To find the biaxial strain in the (0001) plane at which AlGa3O6 (R3) has a volume per atom of 9.675 Å³ (within 0.020 Å³), I ran PBEsol calculations in Quantum ESPRESSO 7.5. Only 0, +1, +2 and +3 % are available as settings for the runs.

Starting at 0 %, the result is 9.435 Å³. So far the value is too low. The next setting follows from the fact that stretching a crystal usually gives it more volume, which points to +2 %. Its result is 9.682 Å³.

That is within the tolerance, so the search stops here. The runs, interpolated, place exactly 9.675 Å³ at around +1.94 %.